Our task is to find the pressure at which W3MoSi8 (C2/m) has a lattice parameter a of 12.31 Å, within 0.01 Å. Calculations with PBEsol, run in GPAW, will answer it. Only the settings 0, 2.5, 5 and 10 GPa are open to calculation, and no values in between can be tried.

At 0 GPa, the starting point, the result is 12.40 Å.

So far the value is too high. Physics gives a clear hint here: pressure usually shortens the lattice parameters. Following that hint, we move to 2.5 GPa and obtain 12.35 Å.

By a straight-line estimate from the two latest runs, we need about 4.5 GPa. The closest setting is 5 GPa, which gives 12.31 Å.

The search is finished, since this value is close enough to 12.31 Å. It took three runs.